## Matching a target minimum optical phonon frequency within crystals of space group C2

This report follows a search among 11 crystals of space group C2. The target is a minimum optical phonon frequency of 144.3 cm⁻¹ within 4.0 cm⁻¹, and we calculate each candidate with PET-OMat-S in UPET. The candidates and their bulk moduli, known from earlier calculations, appear in the table.

| candidate | bulk modulus (GPa) |
|---|---|
| Zn2Sn2As3P | 54.8 |
| ZrTi2NbSi6Ge2 | 132.2 |
| AlGa2In3As6 | 53.5 |
| Ge4Se5S3 | 17.1 |
| Al2GaIn2N5 | 153.8 |
| Na2HfWO6 | 66.7 |
| Al2Cu2SeS3 | 77.0 |
| ZrTi2VSi6Ge2 | 133.8 |
| In2CuAuSn6 | 47.5 |
| ZrTi2TaSi6Ge2 | 134.8 |
| CdHg5S6 | 14.0 |

The choice follows a trend from earlier results for crystals of space group C2: where the bulk modulus is higher, the minimum optical phonon frequency is mostly higher. We start with Zn2Sn2As3P, which gives 62.8 cm⁻¹. The result is too low, so we move to a crystal with a higher bulk modulus: ZrTi2TaSi6Ge2, with 134.8 GPa. It gives 128.5 cm⁻¹. To bring the value up, we take Al2GaIn2N5, a crystal with a higher bulk modulus of 153.8 GPa. The result is 143.0 cm⁻¹. This crystal is the one the search looks for, so it ends here.